## Finding the strain along [010] under uniaxial stress that gives CsSnI2Cl (Pmmm) a chosen mean nearest-neighbour distance

The strain along [010] under uniaxial stress is adjusted until the mean nearest-neighbour distance of CsSnI2Cl (Pmmm) lies within 0.0009 Å of 3.1922 Å. Each run uses PBE+D3(BJ) as implemented in SIESTA. The search is restricted to -1.5, -1, -0.5 and 0 %, since runs are possible at these settings alone.

At −0.5 %, the result is 3.1863 Å.

The last result was too low. The correction follows from the fact that stretching a crystal usually moves its atoms apart. The next run was made at 0 %. This gave 3.1926 Å.

The result meets the target of 3.1922 Å within the tolerance. No further run is needed, and the search ends after two runs.